This section locates the pressure at which the calculated mean nearest-neighbour distance of KNbCu2Se4 (Ama2) equals 2.5133 Å, within 0.0030 Å. All runs use PBE in Quantum ESPRESSO. Runs can be carried out only at 0, 1, 2 and 4 GPa, with no intermediate settings.

A first calculation at 2 GPa returns 2.5371 Å. The value obtained so far is too high. It is known that pressure usually brings the atoms closer together, so the search moves to 4 GPa and obtains 2.5118 Å. The search is complete after two runs, since this value matches the target within the tolerance.